# Finding the strain along [001] under uniaxial stress that gives NiPdPt2Si4 (Pm) a chosen density

Here is our question. At which strain along [001] under uniaxial stress does the density of NiPdPt2Si4 (Pm) reach 9.505 g/cm³, within 0.004 g/cm³? We answer it with PBE calculations in VASP 6.6.1. Only the following settings can be chosen for a run: -1, 0, +1 and +2 %.

We begin at 0 %. The first run gives 9.534 g/cm³. The current value is too high. Here the physics helps, since stretching a crystal usually lowers its density. The next setting is therefore +1 %. It gives 9.504 g/cm³. This value lies within the tolerance. The search ends after two runs.